Target: a minimum direct gap of 0.927 eV for Pt2Sn2SeS7 (Cm), within 0.009 eV. The strain along [010] under uniaxial stress is varied, and each run is calculated with PBE in SIESTA. Results can be obtained for -3, -2, -1 and 0 %, but not for intermediate or other settings.

We start at 0 % and obtain 1.113 eV. With the value of the first run too high at the extreme setting, the search can proceed in one direction only. It continues with -1 %, giving 1.055 eV. A straight line through the last two runs reaches the target at about -3.2 %. The nearest available setting, -3 %, gives 0.925 eV. This lies within the tolerance, and the search is complete.